Adjusting strain along [1-100] under uniaxial stress to reach a given volume per atom in Mo4Te7Se (P3m1)

At which strain along [1-100] under uniaxial stress does Mo4Te7Se (P3m1) have a volume per atom of 24.035 Å³, within 0.010 Å³? This is determined with LDA calculations in CP2K. Calculations can be set up at -1, -0.5, 0, +0.5 and +1 % and at no other settings.

Starting at 0 % gives 24.097 Å³. Stretching a crystal usually gives it more volume. As the value is too high, −0.5 % is the next setting to try. It gives 24.029 Å³. That meets the target within the tolerance. The search stops here after two runs. The interpolated setting for exactly 24.035 Å³ is about −0.456 %.